Screening crystals of space group Fddd for a target Young's modulus

The question is which of 8 crystals of space group Fddd has a Young's modulus of 216.91 GPa, within 9.00 GPa. I calculate the Young's modulus for one candidate at a time with PET-OMAD-S in UPET 0.3.1.

The table below lists the mean nearest-neighbour distance of each candidate, taken from earlier calculations.

| candidate | mean nearest-neighbour distance (Å) |
|---|---|
| NaC8 | 1.57 |
| TiSi2 | 2.52 |
| In2Ru | 2.78 |
| Na2Pd3Se4 | 2.60 |
| RuB2 | 2.01 |
| LiAuTe | 2.66 |
| Al2Ru | 2.57 |
| Ga2Ru | 2.55 |

Among crystals of space group Fddd, a larger mean nearest-neighbour distance has mostly gone with a lower Young's modulus in earlier results. I let this guide my choice.

The first candidate is TiSi2, which gives 245.19 GPa. Since the result exceeds the target, I choose Na2Pd3Se4, with a larger mean nearest-neighbour distance of 2.60 Å. It yields 22.51 GPa. From a straight line through the previous two points, I expect the target at a mean nearest-neighbour distance of roughly 2.53 Å. I calculate Ga2Ru (2.55 Å), the nearest one left, and obtain 215.14 GPa. This crystal is the one I was looking for, so the search ends here.